Matching a target effective hole mass within a set of sheets that contain chlorine

This section searches 8 sheets that contain chlorine for an effective hole mass of 0.8 mₑ within 0.1 mₑ. Each candidate is calculated in turn with r2SCAN+D3(BJ) in GPAW. The table below collects the minimum direct gap of every candidate from earlier calculations.

| candidate | form | minimum direct gap (eV) |
|---|---|---|
| AlCl3 | 2 layers | 6.095 |
| CdCl2 | single layer | 4.689 |
| BiTeCl | single layer | 2.246 |
| MgCl2 | 2 layers | 6.923 |
| GaTeCl | single layer | 2.916 |
| YCl3 | single layer | 5.552 |
| BiClO | single layer | 3.971 |
| ZnCdBr2Cl2 | 2 layers | 4.094 |

Earlier results for sheets that contain chlorine show that those with a larger minimum direct gap mostly have a larger effective hole mass. This guides the choice of candidates.

1. We begin with AlCl3, which gives 1.8 mₑ.
2. The result is too high. A smaller minimum direct gap points to YCl3, with 5.552 eV, and the calculation gives 3.0 mₑ.
3. The result for YCl3 goes against the rule of thumb and away from the target, showing that the minimum direct gap does not settle the question alone. Since the result is too high, the next candidate has a smaller minimum direct gap. We choose BiClO (3.971 eV) and obtain 0.8 mₑ.

With this value within the tolerance, the search has found its crystal after three runs.